## What biaxial strain in the (0001) plane gives Al2Ga2InSb5 (R3m) the wanted volume per atom

Question: at which biaxial strain in the (0001) plane does the volume per atom of Al2Ga2InSb5 (R3m) reach 30.924 Å³, within 0.090 Å³? I answer it with PBE calculations in VASP. The settings available to me are -2, -1, 0, +1 and +2 %, and no others.

The first setting I try is 0 %. Result: 31.359 Å³. The value so far is too high. Since stretching a crystal usually gives it more volume, I moved to -1 %, which gives 30.887 Å³. That is inside the tolerance, and I need no further runs. From interpolation between the runs, 30.924 Å³ itself would fall at about -0.92 %.